## Biaxial strain in the (001) plane required for a chosen volume per atom in Fe2Co2NiPt (P4mm)

We looked for the biaxial strain in the (001) plane that brings the volume per atom of Fe2Co2NiPt (P4mm) to 11.56 Å³ (tolerance 0.01 Å³), calculating with EAM in LAMMPS 22 Jul 2025. The settings open to us are limited to 0, +1.2, +2.4 and +3.6 %.

The run at 0 % comes out at 11.49 Å³. Because stretching a crystal usually gives it more volume, a result that is too low calls for a move towards +1.2 %. That run gives 11.56 Å³. Close enough to 11.56 Å³, so the search is complete.